**Identifying a crystal with a specified band gap among crystals that contain sulfur**

We looked for a band gap of 1.7 eV, within 0.1 eV, among 10 crystals that contain sulfur. One candidate at a time was calculated with HSE06@PBE in GPAW. Structural relaxation was carried out earlier with a separate method, PBEsol. The candidates and their known mean atomic mass are listed below.

```json
[
  {"candidate": "Mg2Sn2SeS3", "structure": "Cm", "mean atomic mass (u)": 57.65},
  {"candidate": "Ga2HgS4", "structure": "I-4", "mean atomic mass (u)": 66.90},
  {"candidate": "ZrHgS3", "structure": "R-3c", "mean atomic mass (u)": 77.60},
  {"candidate": "Na2In2GeS6", "structure": "Cc", "mean atomic mass (u)": 49.15},
  {"candidate": "Cd4Te2SeS", "structure": "Cm", "mean atomic mass (u)": 101.98},
  {"candidate": "K2BaS2", "structure": "P-3m1", "mean atomic mass (u)": 55.93},
  {"candidate": "Mg8Se5S3", "structure": "I4/mmm", "mean atomic mass (u)": 42.84},
  {"candidate": "Ba2ZrS4", "structure": "I4/mmm", "mean atomic mass (u)": 70.59},
  {"candidate": "Cd5Te4S", "structure": "R3m", "mean atomic mass (u)": 110.45},
  {"candidate": "Sr2SnS4", "structure": "Ama2", "mean atomic mass (u)": 60.31}
]
```

Earlier results for crystals that contain sulfur show that those with a higher mean atomic mass mostly have a smaller band gap. This trend guides the choice of candidates.

1. Cd5Te4S was calculated first and gave a band gap of 1.0 eV.
2. To raise the result, the next candidate needed a lower mean atomic mass. Cd4Te2SeS, with 101.98 u, gave 0.8 eV.
3. The result for Cd4Te2SeS moved away from the target, against the rule of thumb. So the mean atomic mass is not all that counts. Since the value was below the target, we chose a crystal with a lower mean atomic mass. The choice was ZrHgS3, at 77.60 u, which gave 1.7 eV.

It is therefore the crystal that was looked for. The search required three runs.